Which of 10 crystals of space group P-6m2 has a density of states at the Fermi level of 0.30 states/eV per atom, within 0.02 states/eV per atom? Candidates are calculated one after another with PBE, run in Quantum ESPRESSO. Known mean nearest-neighbour distance of the candidates, from previous calculations:

| candidate | mean nearest-neighbour distance (Å) |
|---|---|
| LaAgO2 | 2.4051 |
| LaAuO2 | 2.4000 |
| Sc2Zn2P2C | 2.2584 |
| V3Cu3Sn2 | 2.5745 |
| GaInCu2Pd2 | 2.5766 |
| ZrHfCN | 2.2886 |
| NbVN2 | 2.1303 |
| GaInNi2Cu2 | 2.4730 |
| Sc2Cd2P2C | 2.4249 |
| Fe3Cu3Sn2 | 2.5808 |

Among crystals of space group P-6m2, a larger mean nearest-neighbour distance has mostly gone with a higher density of states at the Fermi level in earlier results. The choice is guided by this. For GaInNi2Cu2, taken first, the density of states at the Fermi level is 0.50 states/eV per atom. Above target, so the next candidate has a smaller mean nearest-neighbour distance: ZrHfCN at 2.2886 Å, giving 0.25 states/eV per atom. The result is too low, so a crystal with a larger mean nearest-neighbour distance is taken next: LaAuO2, with 2.4000 Å. It gives 0.29 states/eV per atom. This crystal matches the target, so the search is stopped. Total: three runs.